### Which biaxial strain in the (0001) plane brings ZnPbNCl (P3m1) to the desired effective hole mass

Using rev-vdW-DF2 in VASP 6.6.1, I searched for the biaxial strain in the (0001) plane at which the effective hole mass of ZnPbNCl (P3m1) equals 1.06 mₑ, within a tolerance of 0.01 mₑ. As it stands, we can compute results at -3, -1.5, 0, +1.5 and +3 % and at no other settings.

The first run, at 0 %, gave 1.18 mₑ. The result is too high, but a single run cannot indicate the direction. A second run at +3 % gave 1.26 mₑ.

Drawing a straight line through the last two results, one arrives at about -4.5 %. The closest setting available is -3 %, and it gave 1.06 mₑ. With this result the target is met within the tolerance, after three runs.

The runs described above are listed below in the order in which they were made.

```
strain (%)  hole mass (mₑ)
0                     1.18
3                     1.26
-3                    1.06
```